## Selecting one of the crystals of space group R-3 by its transverse speed of sound

Among 9 crystals of space group R-3, I searched for one whose transverse speed of sound equals 3.6 km/s to within 0.1 km/s, using r2SCAN calculations in the unnamed plane-wave code, one candidate at a time.

For all candidates, the mean atomic mass is known beforehand. The values are listed below.

```
candidate  mean atomic mass (u)
Al3InO6                      29
CoPtF6                       46
Ca2ScBiO6                    43
CoPtBr6                      92
Li2TaNbO6                    38
Al3GaO6                      25
CoPtCl6                      58
NaNbO3                       33
TiNiO3                       31
```

To choose among the candidates, I relied on earlier results for crystals of space group R-3: in these, the transverse speed of sound is mostly lower where the mean atomic mass is higher.

The transverse speed of sound of Li2TaNbO6, the first candidate, is 4.2 km/s.

The value is above the target. Moving to a higher mean atomic mass, I calculated CoPtF6, whose mean atomic mass is 46 u, and found 2.1 km/s.

A linear estimate from the last two points gives a mean atomic mass of about 40 u, so I chose Ca2ScBiO6, whose mean atomic mass of 43 u is the nearest among the remaining candidates. This gives 3.6 km/s.

With this result, the crystal meets the target value 3.6 km/s, and no further candidates were needed.